Finding the share of S replaced by Te at which Cs4SnS4 (P-43m) reaches a given lattice parameter a

The question is at which share of S replaced by Te the lattice parameter a of Cs4SnS4 (P-43m) reaches 6.93 Å, within 0.03 Å. I answered it with PET-OMAD-S calculations in UPET 0.3.1. Settings other than 0, 25, 50, 75 and 100 % cannot be run.

Starting at 75 % gives 7.44 Å. Since the result is too high and a single run shows no direction, I ran 100 % next. It gives 7.61 Å. Wrong direction. The next run is at 25 %, on the opposite side, and gives 7.11 Å. Still short of the target in the right direction. A run at 0 %, further on, gives 6.92 Å. The result is within the tolerance. The search is finished after four runs. An interpolation between the runs places exactly 6.93 Å at about 1.3 %.